Which of 8 crystals of space group I4/mmm has a volume per atom of 14.65 Å³, within 0.40 Å³? We calculate the volume per atom of one candidate at a time with r2SCAN+D3(BJ) in the unnamed code.

Below, each candidate appears with its known mean atomic mass.

| candidate | mean atomic mass (u) |
|---|---|
| YSc2AlN4 | 32.73 |
| Au5HBr4 | 130.55 |
| Au5HCl4 | 112.77 |
| SrO2 | 39.87 |
| Cu2AgAu | 107.98 |
| ZrAl3 | 43.04 |
| Hf3Te2 | 158.13 |
| AuPd3 | 129.06 |

Among crystals of space group I4/mmm, a higher mean atomic mass mostly goes with a larger volume per atom, according to earlier results. The search uses this to pick its next candidate.

1. The search starts with YSc2AlN4. Its volume per atom is 11.48 Å³.
2. Since the value lies below the target, we choose SrO2 for its higher mean atomic mass, 39.87 u. Its result is 13.75 Å³.
3. The result falls short. The next candidate, ZrAl3, has a higher mean atomic mass of 43.04 u and yields 16.95 Å³.

After three runs, the search ends without a match. The results so far and the rule that guides the search put the mean atomic mass of the wanted crystal between 39.87 u and 43.04 u, yet none of the untried candidates falls in that range. The closest result belongs to SrO2, at 13.75 Å³.